In this exercise we look among 11 crystals that contain phosphorus for one with a phonon-limited resistivity at 300 K of 111.00 μΩ cm, within 4.00 μΩ cm. The phonon-limited resistivity at 300 K is calculated for one candidate at a time with r2SCAN in the unnamed plane-wave code.

Earlier calculations already give the Drude plasma energy for each candidate, as listed in the following table.

```
candidate     structure  Drude plasma energy (eV)
Ta2P3             P-6m2                     3.172
TaSiP            P4/nmm                     2.613
Al2SbP             R-3m                     6.410
Mo2SiP            P-6m2                     4.439
Nb2P3             P-6m2                     3.032
Mo2SbP            P-6m2                     4.947
WP            NiAs type                     6.087
Ir2P       antifluorite                     7.934
WP              WC type                     6.007
Co2P       antifluorite                     5.982
Mo2AsP            P-6m2                     5.249
```

Since earlier results for crystals that contain phosphorus show that those with a higher Drude plasma energy mostly have a lower phonon-limited resistivity at 300 K, we let the Drude plasma energy guide our choice.

The first candidate is Mo2AsP, and the calculation gives 13.48 μΩ cm.

The result lies below the target. Following the rule of thumb, we pick a crystal whose Drude plasma energy is lower, namely Nb2P3 (3.032 eV), and obtain 113.00 μΩ cm.

With this result the search is over, because this crystal is the one being sought.